This section describes a search among 13 films that contain phosphorus for an electron affinity of 4.8 eV (tolerance 0.1 eV). Candidates were calculated sequentially with r2SCAN in VASP. The structures employed here were taken from earlier relaxations performed with PBE.

The following table lists, for each candidate, the band gap established in earlier calculations.

```
candidate           crystal structure                    film  band gap (eV)
AuPS4(100)                        I-4                  13.1 Å            0.7
AlGaSbP(11-20)                    R3m                   8.3 Å            1.2
Ga3In2P5(010)                      Cm                   4.0 Å            2.1
In5As4P(100)                    I-4m2                   8.7 Å            1.1
AlGaInP3(010)                    Imm2                   6.0 Å            0.7
Al2GaB3P3N3(10-10)               P31m                  14.3 Å            1.6
K3P(0001)                    P6_3/mmc                  15.2 Å            0.5
Al2In2SbP3(11-20)                   –  8 Å, Sb at the surface            1.6
Al2GaP3(010)                     Imm2                  17.5 Å            1.5
AlIn4As4P(11-20)                  R3m                   8.6 Å            1.4
TaPO(010)                      P2_1/c                   5.7 Å            0.2
BP(10-10)                    wurtzite                  11.1 Å            0.8
AlInP2(11-20)                       –   8 Å, P at the surface            1.8
```

Previous results for films that contain phosphorus show a general tendency for the electron affinity to be smaller when the band gap is larger, and candidates were chosen with this in mind.

The calculation for In5As4P(100), the first candidate, gives 4.1 eV. The value lies below the target. The next candidate, AlGaInP3(010), has a smaller band gap of 0.7 eV and yields 4.8 eV. This is the crystal sought, identified after two runs.